## Tuning the density of BaTiO3 (R3m) by strain along [11-20] under uniaxial stress

The aim was to find the strain along [11-20] under uniaxial stress at which the density of BaTiO3 (R3m) came to 5.946 g/cm³, within 0.004 g/cm³. The runs used optB86b-vdW in VASP 6.6.1. Only a fixed set of settings was available for the simulations: 0, +0.75, +1.5 and +2.25 %.

A first calculation at 0 % yielded 5.997 g/cm³. The value so far was too high. Since stretching a crystal usually lowers its density, the next run used +1.5 %, which gave 5.948 g/cm³. The value was within the tolerance of the target, which ended the search after two runs.